This section follows a search among 12 films that contain tin for a surface energy of 0.350 J/m², within 0.030 J/m², in which the candidates are calculated one at a time with PET-MAD-S 1.6 in UPET. As a starting point, the following table lists the mean nearest-neighbour distance for each candidate, as known from earlier calculations.

| candidate | crystal structure | film | mean nearest-neighbour distance (Å) |
|---|---|---|---|
| Sn4PbTe4Se(100) | I4mm | 4.5 Å | 2.920 |
| ZnSnTeC(11-20) | R3m | 7.6 Å | 2.176 |
| BeAg2SnS4(100) | I-4 | 8.4 Å | 2.213 |
| ScAuSn(110) | half-Heusler | 11.3 Å | 2.764 |
| LiCdSn(11-20) | P6_3/mmc | 9.6 Å | 2.924 |
| SnPb4SeS4(100) | I4mm | 8.5 Å | 2.735 |
| SnSiO4(100) | P-42_1m | 8.9 Å | 1.749 |
| LiMgPdSn(110) | F-43m | 6.8 Å | 2.710 |
| CdSn4Se5(100) | I4/m | 18.6 Å | 2.754 |
| PdSn2Pb2(100) | P2/c | 12.0 Å | 2.818 |
| In2Sn(010) | C2/m | 6.7 Å | 3.145 |
| CuAgAu2Sn2(100) | Immm | 6.1 Å | 2.689 |

Earlier results for films that contain tin show that those with a larger mean nearest-neighbour distance mostly have a lower surface energy. This guides the choice among the candidates.

1. Taking CuAgAu2Sn2(100) as the first candidate, we obtain a surface energy of 0.797 J/m².
2. Since the result exceeds the target, we turn to a larger mean nearest-neighbour distance and take LiCdSn(11-20), with 2.924 Å, which gives 0.526 J/m².
3. A straight line through the last two results puts the target at a mean nearest-neighbour distance of about 3.077 Å. Of the candidates left, In2Sn(010) comes nearest, with 3.145 Å, and it gives 0.332 J/m².

At 0.332 J/m², the result for In2Sn(010) falls within the tolerance, and no further candidates need to be calculated.